To identify which of 13 crystals that contain hafnium has a formation energy of -1.478 eV/atom, within 0.060 eV/atom, candidates are calculated singly with PBEsol in GPAW 26.7.0.

The table lists the mean nearest-neighbour distance of the candidates, as obtained in earlier calculations.

```
candidate              mean nearest-neighbour distance (Å)
HfTi2Pb3S9 (Cmmm)                                   2.4682
HfTaSi4 (C2/m)                                      2.5300
ZrHfC2 (Imma)                                       2.3167
HfTiCu3 (P2_1/m)                                    2.5844
HfNbCl6 (Fm-3m)                                     2.4225
ZrHf2C2N (P3m1)                                     2.2811
Hf2CN (R-3m)                                        2.2781
Hf5NbC2N4 (P-3m1)                                   2.2477
ZrHf2NbO8 (Pmm2)                                    2.0563
HfPdGe (half-Heusler)                               2.6282
HfMoAs4 (Cm)                                        2.5960
LuZrHf2 (Pmm2)                                      3.1334
Hf5SiN8 (F-43m)                                     2.0017
```

Among crystals that contain hafnium, those with a larger mean nearest-neighbour distance have mostly had a higher formation energy in earlier results, and the search uses this as a guide.

The search starts with ZrHf2C2N, which gives -1.345 eV/atom. This is above the target, so the next candidate has a smaller mean nearest-neighbour distance: Hf2CN, with a mean nearest-neighbour distance of 2.2781 Å. It gives -1.504 eV/atom. This matches the target within the tolerance, so this crystal is the one sought.